# Finding the share of Te replaced by S at which Bi2Te2Se (single layer) has the desired lattice parameter a

This search concerns Bi2Te2Se (single layer): which share of Te replaced by S brings its lattice parameter a to 4.1957 Å, within 0.0100 Å? Each run is a calculation with PBEsol+D3(BJ) in SIESTA. The runs are restricted to the settings 0, 16.7, 50, 83.3 and 100 %. Intermediate values cannot be computed.

A first run is made at 50 %. It gives 4.1205 Å. Too low. With one run only, the direction is unclear, and a second run at 0 % is made. It yields 4.2302 Å. From a straight line through the last two points, about 16 % is expected to meet the target. The nearest setting is 16.7 %, and it gives 4.1959 Å. This is within the tolerance, and the search ends here.

The following table gives every run described so far, in order of execution.

| share replaced (%) | a (Å) |
|---|---|
| 50 | 4.1205 |
| 0 | 4.2302 |
| 16.7 | 4.1959 |